For Sr2BrN (R-3m), the share of Sr replaced by Ba is to be found at which the lattice parameter a comes to 3.83 Å ± 0.01 Å. Each setting is calculated with LDA in SIESTA 5.4.2. We can perform runs at 0, 25, 50, 75 and 100 %, but at no other settings.

Run 1 is made at 100 %. It gives 4.04 Å.

The value obtained at the extreme setting used first is too high. This leaves only the settings on one side to be examined, beginning with 50 %, for which the calculation gives 3.95 Å.

The last step went the right way but not far enough, so the next run is at 25 %, further on. It gives 3.89 Å.

The direction was right and the step too short, so 0 % is tried next and yields 3.83 Å.

This value satisfies the tolerance, so the protocol stops at this point.